# Candidates among crystals that contain antimony with a prescribed formation energy

Calculations with PBEsol in Quantum ESPRESSO 7.5, performed for one candidate at a time, were used to find which of 12 crystals that contain antimony has a formation energy of -1.56 eV/atom, within 0.05 eV/atom.

The mean atomic mass of each candidate is already known and listed below.

```
candidate          mean atomic mass (u)
GaInBSb3 (P3m1)                   93.44
InB4Sb5 (Cm)                      76.69
Al3Sb2AsP4 (R3m)                  52.33
Al5Sb2AsN2 (C2)                   48.14
LiNi3AgSbO8 (R3m)                 38.62
AlIn3Sb4 (Cm)                    107.31
Tl5BiSb4 (Cm)                    171.79
Ga7Sb4P3 (R3m)                    76.29
Ca2MgSbN (P4/mmm)                 48.05
ZrHfRu2Sb2 (R3m)                 119.23
Ga2InSb2As (P3m1)                 95.45
NbGe2SbO6 (Amm2)                  45.59
```

Among crystals that contain antimony, a higher mean atomic mass has mostly gone with a higher formation energy in earlier results. The search was guided by this relation.

Starting with InB4Sb5, we obtain a formation energy of 0.41 eV/atom. With the value above the target, we turned to NbGe2SbO6, whose mean atomic mass is lower at 45.59 u, giving -1.56 eV/atom. This crystal is therefore the one sought, and the search ended after two runs.